Calculations with MACE-MPA-0 in MACE 0.3.16 are made, one candidate after another, to find which of 11 crystals that contain palladium reaches a maximum zone-centre phonon frequency without LO shift of 127 cm⁻¹ within 10 cm⁻¹.

Earlier calculations provide the mean nearest-neighbour distance for every candidate. These values are given in the following table.

```
candidate              mean nearest-neighbour distance (Å)
SrFePdGe2 (I-4m2)                                     2.65
InPd (CsCl type)                                      2.85
BaNiPdAs2 (I-4m2)                                     2.67
Li2GaPd (F-43m)                                       2.64
ZrPdSn (half-Heusler)                                 2.77
Ni6PdPtSi8 (Pm)                                       2.31
AuPdPtSn (F-43m)                                      2.84
Ni2PdSi3 (P4mm)                                       2.36
Ti2PdPtSi2 (Pmn2_1)                                   2.50
Ni3PdPt4Si8 (Pm)                                      2.36
LiGa2Pd (Heusler)                                     2.68
```

Within crystals that contain palladium, earlier calculations show that a lower maximum zone-centre phonon frequency without LO shift mostly accompanies a larger mean nearest-neighbour distance. Candidates are chosen with this in mind.

The first calculation concerns ZrPdSn, and the result is 178 cm⁻¹. A larger mean nearest-neighbour distance is called for, as the last value was too high. For InPd, with a mean nearest-neighbour distance of 2.85 Å, the calculation gives 131 cm⁻¹. This value agrees with the target of 127 cm⁻¹ within the tolerance, so this crystal is the one sought.